This section asks one question. What biaxial strain in the (001) plane gives Si3GeO8 (C2) a volume per atom of 14.86 Å³, within 0.07 Å³? Runs with PET-MAD-S 1.6 in UPET 0.3.1 settle it. The calculations can be done at 0, +1.5, +3 and +4.5 % only.

A first run at 0 % gives 14.39 Å³. The current result is too low. Because stretching a crystal usually gives it more volume, the search turned to +3 %, which gave 15.31 Å³.

A straight line through the last two runs reaches the target at about +1.5 %. The nearest available setting is +1.5 %. It gives 14.85 Å³. The run at +1.5 % gives 14.85 Å³, close enough to 14.86 Å³. In total, three runs were needed.

Each run is listed in the table below, in sequence.

| strain (%) | volume per atom (Å³) |
|---|---|
| 0 | 14.39 |
| 3 | 15.31 |
| 1.5 | 14.85 |